Finding the share of Cl replaced by I that gives CoCl2 (single layer) a desired lattice parameter b

The question here is at which share of Cl replaced by I the lattice parameter b of CoCl2 (single layer) reaches 6.400 Å, within 0.030 Å. Calculations with PBE in GPAW 26.7.0 are used to answer it. Calculations are available only at the following settings: 0, 25, 50 and 75 %.

A first calculation at 75 % yields 6.779 Å.

Starting at the limit of the range, the first run gave too high a value. The remaining settings all lie on one side of it. Of these, 25 % comes next. Its run gives 6.329 Å.

The target lies between the results at 25 % and 75 %, so we try 50 %, which lies between them. It gives 6.397 Å.

This is within the tolerance, so 50 %, with 6.397 Å, answers the question after three runs.

For reference, an interpolation between the runs gives about 50.2 % for exactly 6.400 Å.